### TaNbO4 (Pmmm): pressure needed for a chosen mean nearest-neighbour distance

Goal: find the pressure at which the mean nearest-neighbour distance of TaNbO4 (Pmmm) reaches 2.000 Å, within 0.001 Å. Calculations with PBEsol in VASP answer this. Possible settings: 0, 3, 6 and 9 GPa only.

A first calculation at 0 GPa yields 2.010 Å.

Next run: 3 GPa, chosen because the value is too high and pressure usually brings the atoms closer together. It gives 2.000 Å. This is within the tolerance, so the search ends.